## Finding the strain along [100] under uniaxial stress that gives Nb2VN3 (Cm) the wanted density

At which strain along [100] under uniaxial stress does the density of Nb2VN3 (Cm) reach 7.53 g/cm³, within 0.01 g/cm³? I answer this question with MACE-MPA-0 calculations in MACE 0.3.16. For this question, I am limited to -1.2, 0, +1.2 and +2.4 %.

The first run, at 0 %, gives 7.58 g/cm³. My result is too high at this point. Since stretching a crystal usually lowers its density, the next setting should be +2.4 %. It gives 7.49 g/cm³. If I draw a straight line through the last two results, it meets the target near +1.3 %. I run the closest available setting, +1.2 %, and obtain 7.54 g/cm³. This result, 7.54 g/cm³ at +1.2 %, is within the tolerance, so the search ends after three runs.